Goal for K2BaGeO4 (I-4): find the pressure at which its density reaches 3.465 g/cm³, within 0.050 g/cm³. We calculate this with PET-OMat-S in UPET. The available settings are limited to 0, 3, 6 and 12 GPa, and the answer must be sought among these.

We started at 6 GPa and got 4.114 g/cm³.

0 GPa is the next setting to try, since the current value is too high and pressure raises the density. It comes out at 3.473 g/cm³. That meets the target: 0 GPa gives 3.473 g/cm³, after two runs.